## Finding the share of P replaced by As that gives Mg2GeSnP4 (I-4) a target electronic permittivity

Using r2SCAN in the unnamed code, I searched for the share of P replaced by As that gives Mg2GeSnP4 (I-4) an electronic permittivity of 8.3, within 0.1. Runs were possible only at 0, 25, 50 and 75 %, so the answer is limited to these settings.

My first run is at 75 % and yields 9.5. At the extreme setting used first, the computed value is too high. The remaining settings lie on a single side, and 25 % is taken next. It gives 8.7.

From a straight line through the last two points, the target should lie at about 0 %. The closest setting I can use is 0 %, and it gives 8.3. This falls within the tolerance, so I ended the search.